**Screening crystals that contain tungsten for a target density of states near the Fermi level**

Which of 15 crystals that contain tungsten has a density of states near the Fermi level of 0.638 states/eV per atom, within 0.050 states/eV per atom? To find out, the density of states near the Fermi level is calculated with LDA in VASP, one candidate at a time.

The table shows the mean nearest-neighbour distance for every candidate, taken from earlier calculations.

| candidate | mean nearest-neighbour distance (Å) |
|---|---|
| Hf2W (Cmmm) | 2.789 |
| WS3 (ReO3 type) | 2.308 |
| NbWSe2S2 (P3m1) | 2.461 |
| TaW3Si5 (Cm) | 2.530 |
| ZrWN (P3m1) | 2.144 |
| TaWMo3As5 (P3m1) | 2.532 |
| WMoSi4 (Cmmm) | 2.580 |
| TiW (P2_1/m) | 2.671 |
| Zr2W (Cmmm) | 2.789 |
| VWC2 (Pmm2) | 2.125 |
| TaWCN (Pmn2_1) | 2.177 |
| HfVW2N2 (P4mm) | 2.119 |
| TiZn6W (P4/mmm) | 2.668 |
| AlCoW (P3_112) | 2.564 |
| TiWO5 (Amm2) | 1.874 |

The search is guided by earlier results for crystals that contain tungsten, in which a larger mean nearest-neighbour distance usually came with a higher density of states near the Fermi level.

The first candidate is Hf2W, with a density of states near the Fermi level of 1.256 states/eV per atom. That is too high, so the next candidate should have a smaller mean nearest-neighbour distance: WS3, at 2.308 Å. It gives 0.616 states/eV per atom. That matches the target of 0.638 states/eV per atom within the tolerance, so the search ends with this crystal.